To find a crystal among 8 crystals that contain potassium with a band gap of 6.0 eV (within 0.2 eV), candidates were calculated one after another at the r2SCAN level using VASP 6.6.1. Structural relaxation preceded these calculations and was done with PBE. The previously known mean atomic masses of the candidates are collected in the following table.

| candidate | mean atomic mass (u) |
|---|---|
| KNbF6 (P4_2/mcm) | 30.7 |
| KNaNiF4 (I4mm) | 28.1 |
| KLiSO4 (P6_3) | 20.3 |
| K2Si2Ge2O7 (P-3m1) | 30.1 |
| KCO2 (Pbam) | 20.8 |
| K2SnBr6 (Fm-3m) | 75.1 |
| KNbO3 (R3m) | 36.0 |
| KAgF3 (I4/mcm) | 40.8 |

Among crystals that contain potassium, a higher mean atomic mass has mostly gone with a smaller band gap in earlier results, and the choice of candidates is guided by this.

1. For the first candidate, KAgF3, the calculation gives 0.0 eV.
2. Being too low, this led us to a candidate with a lower mean atomic mass, namely KLiSO4 (20.3 u), for which the calculation gives 5.9 eV.

The search therefore ends with this crystal, which is the one that was sought.